This experiment searches 9 crystals that contain magnesium for a formation energy of -0.6138 eV/atom, with a tolerance of 0.0600 eV/atom. The formation energy of each candidate is obtained separately with PBEsol in VASP. Already available for all candidates is the mean atomic mass, tabulated below.

| candidate | structure | mean atomic mass (u) |
|---|---|---|
| MgCdSi2P4 | I-4 | 39.6 |
| LaMg2NbO6 | Fm-3m | 37.6 |
| Mg3Zn4CdO8 | Pm | 35.9 |
| Mg2SiSnN4 | Ama2 | 31.4 |
| Ca3MgOF6 | Pmn2_1 | 25.0 |
| Mg3PtTe2Se2 | Pmmm | 85.1 |
| MgZn2CdO4 | R3m | 41.4 |
| Na2MgSe2 | Ibam | 45.6 |
| MgBeHg2S4 | P3m1 | 70.3 |

Earlier work on crystals that contain magnesium shows that a higher mean atomic mass is mostly found together with a higher formation energy, and this is used to direct the search.

The first candidate is Mg2SiSnN4, and its formation energy comes out at -0.7951 eV/atom.

Since the value lies below the target, LaMg2NbO6 is chosen for its higher mean atomic mass of 37.6 u. Its result is -2.1667 eV/atom.

For LaMg2NbO6 the value moved in the wrong direction. The mean atomic mass is thus not the only factor, and further candidates are calculated. Since the value lies below the target, MgBeHg2S4 is chosen for its higher mean atomic mass of 70.3 u. Its result is -0.6031 eV/atom.

That identifies the crystal in question, and the search stops here.